## Effect of biaxial strain in the (001) plane on the volume per atom of YGaN2 (P-4m2)

Target: a volume per atom of 14.510 Å³ for YGaN2 (P-4m2), within 0.020 Å³. Setting varied: biaxial strain in the (001) plane. Method: r2SCAN in GPAW. Only the settings -3, -2, -1 and 0 % can be used here, so any value in between has to be judged from these runs.

Starting at 0 %, we obtain 14.721 Å³.

The current value is too high, and stretching a crystal usually gives it more volume. This points to -2 % as the next setting. The run gives 14.510 Å³.

This falls inside the tolerance, so no further runs are needed. In total the search took two runs.